**A target maximum zone-centre phonon frequency without LO shift among crystals that contain calcium**

Among 10 crystals that contain calcium, we search for one with a maximum zone-centre phonon frequency without LO shift of 307.36 cm⁻¹ within 20.00 cm⁻¹, calculating each candidate separately with AM05 in SIESTA 5.4.2.

For each candidate, the volume per atom was already available from earlier calculations:

| candidate | volume per atom (Å³) |
|---|---|
| SrCaSn2O6 (P4/mmm) | 13.515 |
| Ca3BiCl3 (Pm-3m) | 30.262 |
| CaCuSb (P6_3/mmc) | 22.801 |
| RbCaIBr2 (Pmma) | 38.788 |
| CaCuAs (P6_3/mmc) | 19.628 |
| CaCuP (P6_3/mmc) | 18.079 |
| CaAg5 (P6/mmm) | 20.499 |
| NaCaLaCl6 (P312) | 28.216 |
| KCaZrNbO6 (F-43m) | 13.265 |
| CaF2 (fluorite) | 13.449 |

The choice was guided by earlier results for crystals that contain calcium, among which those with a larger volume per atom mostly have a lower maximum zone-centre phonon frequency without LO shift.

The first calculation, for CaCuAs, gives 253.53 cm⁻¹. This is too low, so a crystal with a smaller volume per atom is next: CaCuP, whose volume per atom is 18.079 Å³. It gives 315.91 cm⁻¹. This is within the tolerance, and the search ended after two runs with this crystal.